For AlAs (wurtzite), we want the strain along [0001] under uniaxial stress that gives a volume per atom of 24.060 Å³ within 0.030 Å³. Calculations with rVV10 in Quantum ESPRESSO settle this. The set of possible settings is limited to -2, -1, 0, +1 and +2 %.

Our first run is at 0 %. It yields 23.917 Å³. So far the result is too low, and stretching a crystal usually gives it more volume. That points to +1 % as the next setting. It gives 24.074 Å³. This result is close enough to 24.060 Å³, so we stop here. If we interpolate between the runs, 24.060 Å³ itself corresponds to about +0.91 %.